Which of the 10 crystals of space group I-4m2 has a longitudinal speed of sound of 4.9 km/s, to within 0.1 km/s? Calculations with PET-OMAD-S in UPET answer this, taking one candidate at a time. The mean atomic mass of each candidate is already known and is listed below.

| candidate | mean atomic mass (u) |
|---|---|
| NbAl2Ru | 62.0 |
| Si2GeSn3 | 80.8 |
| Ga5AsP4 | 54.7 |
| Zn2CdS3 | 56.6 |
| AlGa2AsP2 | 50.5 |
| Al2GaSbAs2 | 65.9 |
| TaSi2C3 | 45.5 |
| BeCd2Se3 | 78.5 |
| Mg5Se2S3 | 37.6 |
| BaMgGa3 | 74.2 |

Among crystals of space group I-4m2, a higher mean atomic mass has in earlier results mostly gone with a lower longitudinal speed of sound. The choice of candidates follows this rule. The first run, on Mg5Se2S3, yields 5.2 km/s. The result exceeds the target. The next candidate has a higher mean atomic mass: TaSi2C3 (45.5 u), giving 7.0 km/s. Deviation: the result for TaSi2C3 lies further from the target, although its mean atomic mass suggested otherwise. The mean atomic mass is not decisive by itself. The search is continued. Since the value lies above the target, BeCd2Se3 is chosen for its higher mean atomic mass of 78.5 u. It yields 4.0 km/s. A straight line through the last two results puts the target at a mean atomic mass of about 68.6 u. Of the crystals left, Al2GaSbAs2 comes nearest, with 65.9 u, and gives 4.8 km/s. This crystal is the one sought, and the search ends after four runs.